To find the biaxial strain in the (110) plane giving NiSi2 (fluorite) a Fermi velocity of 6.648 ×10⁵ m/s (tolerance 0.010 ×10⁵ m/s), a series of PBEsol calculations was run in VASP. Runs are limited to 0, +1, +2 and +3 %.

At +2 %, the calculated value is 6.505 ×10⁵ m/s. The value lies below the target. To fix the direction, a further run at +1 % is made. It gives 6.597 ×10⁵ m/s.

A straight line through the last two runs reaches the target at about +0.4 %. The nearest available setting is 0 %, which gives 6.648 ×10⁵ m/s. The result is within the tolerance, so no further runs are needed. Total: three runs.